The strain normal to the plane of K4NaCl5 (C2/m) is to be brought to 0.8 % (tolerance 0.2 %) by varying the biaxial strain in the (001) plane. Each run uses SevenNet-l3i5+D3(BJ) in SevenNet. Runs can be set up at -2, -1, +1 and +2 %. Intermediate settings are not possible.

Starting at +1 %, the result is -0.7 %.

So far the value is too low. The next run uses -1 %, chosen because a crystal that is stretched in a plane usually gets thinner across it. It gives 0.8 %.

The run at -1 % gives 0.8 %, which meets the target. Runs made: two runs.